Using UPET at the PET-MAD-S 1.6 level, we search for the biaxial strain in the (001) plane at which Sr3ZrHf2O9 (P4/mmm) attains an in-plane stress of -14.310 GPa, to within 1.000 GPa. The search is restricted to the discrete settings -3, -1.5, +1.5 and +3 %.

Starting at +1.5 %, we obtain 5.427 GPa. The result to date is too high. It is established that more stretching needs more tensile stress, so the search continues with -1.5 %, for which a value of -6.422 GPa is obtained. A linear estimate from the two latest runs gives approximately -3.5 %. Running at the nearest available setting, -3 %, yields -13.958 GPa. This value meets the target within the tolerance, and no further calculations are required.

The runs are tabulated below in the order in which they were made.

| strain (%) | in-plane stress (GPa) |
|---|---|
| 1.5 | 5.427 |
| -1.5 | -6.422 |
| -3 | -13.958 |